## Screening crystals that contain aluminium for a target formation energy

The search covers 11 crystals that contain aluminium for a formation energy of -0.4178 eV/atom, within 0.0400 eV/atom. Each candidate is run separately with r2SCAN in VASP 6.6.1.

Known mean atomic mass of the candidates:

```
candidate,mean atomic mass (u)
Al4SbAsN2 (P-42m),41.58
AlGaTeSeS (Cc),67.07
AlInBi2 (Amm2),139.94
Sc2AlIn3N6 (Fmmm),45.45
AlCd7 (P4/mmm),101.73
Al2SbP (P3m1),51.67
Al5B2P7 (R3m),26.67
AlGaFe2Co4 (P4/nmm),55.52
Al2In5Sb2P5 (R3m),73.32
Al3Cu2Pt (P4/mmm),67.19
Al3GaP2N2 (P3m1),30.08
```

Among crystals that contain aluminium, those whose mean atomic mass is higher have mostly shown a higher formation energy in earlier results. The search uses this as a guide.

1. Starting with Al3GaP2N2, the calculated formation energy is -0.6506 eV/atom.
2. Since the result falls short of the target, the next candidate is chosen with a higher mean atomic mass. This is AlGaFe2Co4, with a mean atomic mass of 55.52 u, and its calculation yields -0.3489 eV/atom.
3. The linear estimate from the last two results is a mean atomic mass of about 49.71 u. The closest remaining candidate is Al2SbP, at 51.67 u: -0.4012 eV/atom.

The result meets the target of -0.4178 eV/atom, which ends the search with this crystal.